The aim is to find the pressure for which SiGe (zinc blende) has a Young's modulus of 162 GPa, to within 1 GPa. Calculations with r2SCAN, carried out in VASP 6.6.1, serve this purpose. Calculations can be performed only at the following settings: 0, 1.5, 3, 4.5 and 6 GPa.

The first run, at 0 GPa, gives 154 GPa. A result below the target at the outermost setting leaves only one direction open for the search. The calculation proceeds to 1.5 GPa, which gives 158 GPa. According to a linear estimate from the last two runs, the target lies at about 3.0 GPa. The calculation is carried out at 3 GPa, the nearest available setting, and produces 162 GPa. This result meets the target of 162 GPa: at 3 GPa, the value is 162 GPa. The search required three runs in total.